## The volume per atom of AlBN2 (P3m1) as a function of biaxial strain in the (0001) plane

To establish the biaxial strain in the (0001) plane that gives AlBN2 (P3m1) a volume per atom of 8.609 Å³, within 0.030 Å³, a series of PBEsol calculations is run in VASP. Calculations are available only at 0, +1.5, +3 and +4.5 %.

At 0 %, the starting point, the calculation gives 8.211 Å³. Stretching a crystal usually gives it more volume, as is known. As the value so far is too low, the search continues with +3 %, which produces 8.614 Å³. This lies within the tolerance, and no further runs are required.